# Matching a wanted uniaxial stress for BN (zinc blende) by adjusting the strain along [110] under uniaxial stress

We want the strain along [110] under uniaxial stress at which BN (zinc blende) has a uniaxial stress of 14.46 GPa, to within 2.00 GPa. The runs use PBE in Quantum ESPRESSO 7.5. The available settings are -2.4, -1.2, +1.2 and +2.4 %. There are no runs at any other setting.

We start at -2.4 %. That gives -22.80 GPa. The value so far is too low. Since more stretching needs more tensile stress, the next setting to try is -1.2 %, on the side that this points to. It gives -10.97 GPa. Draw a straight line through the last two points: it hits the target near +1.4 %. We take +1.2 %, the closest setting, and get 10.15 GPa. Same direction, one step further: +2.4 %, with 19.52 GPa. The search ends without a match. The target of 14.46 GPa falls between the results for +1.2 % and +2.4 %, which are neighbours, but both miss the tolerance. +1.2 % comes closest with 10.15 GPa. Interpolating linearly gives about +1.8 % for the target.